## Finding the biaxial strain in the (0001) plane for a set mean nearest-neighbour distance in GaBN2 (P3m1)

This entry finds the biaxial strain in the (0001) plane at which the mean nearest-neighbour distance of GaBN2 (P3m1) reaches 1.6715 Å, within 0.0006 Å. Calculations with MACE-MPA-0 in MACE supply each value. Only the settings -0.8, 0, +0.8 and +1.6 % are available for this search.

The search begins at 0 %, which yields 1.6681 Å. So far the result is too low, and stretching a crystal usually moves its atoms apart. The next run therefore uses +0.8 % and yields 1.6719 Å. The value falls within the tolerance of the target, which ends the search. The runs, interpolated, reach exactly 1.6715 Å at about +0.716 %.